Selecting one of the crystals that contain magnesium by its longitudinal speed of sound

The task is to find, among 10 crystals that contain magnesium, one with a longitudinal speed of sound of 6.482 km/s ± 0.100 km/s. Candidates are calculated one after another with rigid-ion Morse in LAMMPS.

The mean atomic mass of each candidate is already known and is listed below.

\begin{tabular}{lrr}
\hline
candidate & structure & mean atomic mass (u) \\
\hline
Mg2SnO4 & spinel & 33 \\
Mg4ZrTiO8 & C2/m & 26 \\
Mg4SiGeO8 & F-43m & 23 \\
MgSc2ZnAl2O8 & Imm2 & 26 \\
MgO & rock salt & 20 \\
MgZnAl4O8 & F-43m & 23 \\
Sr3MgO4 & P4/mmm & 44 \\
MgTiO3 & C2/c & 24 \\
CaMgTi2O6 & Imm2 & 26 \\
MgScZnAl3O8 & R3m & 25 \\
\hline
\end{tabular}

A guide for the search comes from earlier results for crystals that contain magnesium. Within this group, a higher mean atomic mass mostly goes with a lower longitudinal speed of sound. Starting with MgSc2ZnAl2O8, the calculated longitudinal speed of sound is 8.552 km/s. Since the value is too high, the next crystal should have a higher mean atomic mass. The choice is Mg2SnO4, at 33 u, and it yields 6.723 km/s. Because the last result exceeds the target, Sr3MgO4 is taken next for its higher mean atomic mass of 44 u. Its result is 5.526 km/s. The search is concluded at this step. Given the rule that guided it and the values obtained, the mean atomic mass sought lies between 33 u and 44 u. Among the candidates that have not been tried, there is none in this range. For comparison, the closest result was that of Mg2SnO4, at 6.723 km/s, after three runs in total.